The task is to find which of 8 crystals of three elements has a density of 10.5 g/cm³, within 0.3 g/cm³. The density is computed with r2SCAN in VASP 6.6.1, one candidate at a time.

The mean atomic mass is already known for every candidate and is listed below.

| candidate | structure | mean atomic mass (u) |
|---|---|---|
| Ta2NbN3 | P3m1 | 83 |
| GeSnC14 | P-4m2 | 22 |
| SrFeO2 | P4/mmm | 44 |
| ZrHf2O6 | Immm | 60 |
| LaHO2 | P2_1/m | 43 |
| HfP2S6 | Fdd2 | 48 |
| Mg4CdO5 | I-4m2 | 29 |
| Zr3TiRe8 | P3m1 | 151 |

In earlier results for crystals of three elements, candidates with a higher mean atomic mass mostly showed a higher density. That trend guides the selection here.

1. First up is ZrHf2O6, with a calculated density of 9.3 g/cm³.
2. The result falls short, so we pick Ta2NbN3, with a higher mean atomic mass of 83 u. Its result is 10.5 g/cm³.

That result is within the tolerance, so this crystal is the one sought.